Matching a wanted formation energy among crystals of space group P2

One by one, 13 crystals of space group P2 can be calculated with PBEsol in Quantum ESPRESSO 7.5. The question is which of them has a formation energy of -3.09 eV/atom, within 0.10 eV/atom.

Earlier calculations supply one number per candidate, the mean nearest-neighbour distance:

```
candidate,mean nearest-neighbour distance (Å)
HfSiGeO6,1.696
ZrTiWSi6,2.550
AlGa2InP2N2,2.100
ZrTiNb4Si12,2.563
NbSiGeO6,1.693
ZrTaMoSi6,2.554
Zr2TiSi3O12,1.690
YScTaNbO8,1.958
ZrSiO4,1.714
ZrTiTa4Si12,2.560
ZrTiV4Si12,2.492
HfTiWSi6,2.547
GaCuW2O8,1.889
```

Earlier results for crystals of space group P2 show that those with a larger mean nearest-neighbour distance mostly have a higher formation energy. This guides the choice of the next candidate.

1. The first candidate is GaCuW2O8, with a formation energy of -1.88 eV/atom.
2. The value is above the target, so the next choice is Zr2TiSi3O12, with a smaller mean nearest-neighbour distance of 1.690 Å, and it gives -3.02 eV/atom.

This crystal meets the target, and the search stops here.